This exercise looks for a density of 5.642 g/cm³, within 0.100 g/cm³, among 14 crystals that contain nitrogen. Candidates are run one after the other with rev-vdW-DF2 in VASP 6.6.1.

The mean atomic mass of every candidate is already known and is listed below.

```
candidate          mean atomic mass (u)
GaIn5N6 (P31m)                       61
Ti4CN2 (I-4m2)                       33
CuN2 (fluorite)                      31
Ga3In2As2N3 (R3m)                    63
GaB5As3N3 (P-6m2)                    33
MoTeN3F3 (Cm)                        40
Ga2BSbN2 (P3m1)                      50
InB5PN5 (P3m1)                       22
GaInBN3 (Cmcm)                       40
AlInBrN (R3m)                        59
Ga3B3PN5 (P-6m2)                     29
Sc3B5N8 (Pmm2)                       19
Ga2B2AsN3 (Pmm2)                     35
ScB2N3 (R-3c)                        18
```

For crystals that contain nitrogen, earlier results link a higher mean atomic mass to a higher density in most cases. The choice of candidates follows this rule.

1. Starting with GaB5As3N3, we get 3.896 g/cm³.
2. The value is too low. Ga2BSbN2, with a higher mean atomic mass of 50 u, comes next and gives 5.904 g/cm³.
3. Since the value is above the target, the next choice is GaInBN3, whose mean atomic mass is lower at 40 u. The result is 5.655 g/cm³.

The search ends with this crystal, which meets the target after three runs.